**Crystals of space group R3m that contain phosphorus: selection by longitudinal speed of sound**

Which of 11 crystals of space group R3m that contain phosphorus has a longitudinal speed of sound of 6.56 km/s, within 0.09 km/s? Candidates are calculated one by one with PBEsol in the unnamed code. Volume per atom of the candidates, from earlier calculations:

```
candidate     volume per atom (Å³)
Al3GaInP5                     21.3
AlIn4As2P3                    25.4
AlGa4P5                       20.2
B5SbAs3P                      14.0
Al5SbAsP3                     22.5
Al5SbAs3P                     23.5
In5SbAs3P                     28.9
CuAg3Ge4P4S4                  20.5
Al7As6P                       22.5
Ga5SbAs3P                     23.3
Al4GaAsP4                     20.9
```

Among crystals of space group R3m that contain phosphorus, earlier results link a larger volume per atom to a lower longitudinal speed of sound in most cases. The search uses this to pick the next candidate.

Starting point Al7As6P, result 6.02 km/s.

This lies below the target. A crystal with a smaller volume per atom is tried next: Al4GaAsP4, at 20.9 Å³. The result is 6.93 km/s.

From a linear estimate, the target lies at a volume per atom of about 21.6 Å³. Al3GaInP5 has 21.3 Å³ and yields 6.53 km/s.

This crystal is the one the search was looking for.